Selection of a crystal from crystals that contain gallium by its minimum direct gap

Sought: a crystal among 12 crystals that contain gallium whose minimum direct gap is 3.252 eV, within 0.200 eV. The minimum direct gap is obtained with PBE0 in VASP, for one candidate at a time. Prior to these calculations, all structures were relaxed with PBEsol.

The candidates are listed below together with their known mean atomic mass.

| candidate | mean atomic mass (u) |
|---|---|
| Ga5InAs4P2 (Pm) | 68.76 |
| Ga2SbP (P-4m2) | 73.05 |
| Sc3GaN4 (P-43m) | 32.58 |
| ScGaO3 (P6_3/mmc) | 32.54 |
| Sc2GaInO6 (P-6m2) | 37.04 |
| AlGaIn2Sb4 (R3m) | 101.67 |
| Ga4As3P (Pmm2) | 66.83 |
| AlGa3In2P6 (P3m1) | 54.30 |
| Al2Ga4As5N (P3m1) | 60.12 |
| Y2AlGa3N6 (P3m1) | 41.50 |
| LiGaS2 (I-42d) | 35.20 |
| AlGa4In2P7 (Imm2) | 53.74 |

In the earlier results for crystals that contain gallium, the minimum direct gap was mostly smaller for crystals whose mean atomic mass is higher. This trend guided the order in which candidates were examined. AlGaIn2Sb4 is calculated first. A minimum direct gap of 1.023 eV is obtained. The last value lies below the target. Moving to a lower mean atomic mass, Ga2SbP (73.05 u) is calculated, and 1.574 eV is obtained. Since the value is too low, a candidate with a lower mean atomic mass is chosen. AlGa4In2P7 (53.74 u) gives 2.786 eV. The straight line through the two latest results indicates a mean atomic mass of about 46.32 u. Among those left, Y2AlGa3N6, at 41.50 u, is nearest. It yields 3.312 eV. The target of 3.252 eV is matched within the tolerance by this crystal, and the search was closed after four runs.